Adjusting pressure to set the band gap of CsCaF3 (cubic perovskite)

The question was at which pressure the band gap of CsCaF3 (cubic perovskite) reached 7.62 eV, within 0.03 eV. It was answered with PBEsol calculations in FLEUR. Runs were available for 0, 2, 4 and 6 GPa, and only for these.

Starting at 2 GPa, the calculation returned 7.29 eV.

The first value fell short of the target, and a second run at 6 GPa was needed to find the direction. It gave 7.63 eV.

The search ended here, since the result was within the tolerance.

An interpolation between the runs placed exactly 7.62 eV near 5.88 GPa.